## Determination of the pressure required for a target lattice parameter a in BP (wurtzite)

The aim was to identify the pressure at which BP (wurtzite) has a lattice parameter a of 3.204 Å, within 0.002 Å. To this end, CHGNet 0.3.0 calculations were carried out with the chgnet package. The search is limited to the values 0, 2, 4 and 8 GPa, at which calculations can be performed.

A value of 3.214 Å resulted from the initial run at 0 GPa.

The value obtained so far was too high. Since pressure usually shortens the lattice parameters, the search moved to 2 GPa, which gave 3.204 Å.

The condition is fulfilled at 2 GPa, where 3.204 Å was found. In total, two runs were required.